**Search for the biaxial strain in the (0001) plane that gives MgZnO2 (P3m1) the wanted volume per atom**

Calculations with PBE (VASP 6.6.1) were used to establish which biaxial strain in the (0001) plane brings the volume per atom of MgZnO2 (P3m1) to 12.183 Å³, with a tolerance of 0.010 Å³. At -0.8, 0, +0.8 and +1.6 %, and at no other setting, runs could be performed.

The first run, at 0 %, gives 12.282 Å³.

Because stretching a crystal usually gives it more volume, a result that is too high points to -0.8 % as the next setting. That run gives 12.183 Å³.

With this value inside the tolerance, the search is complete.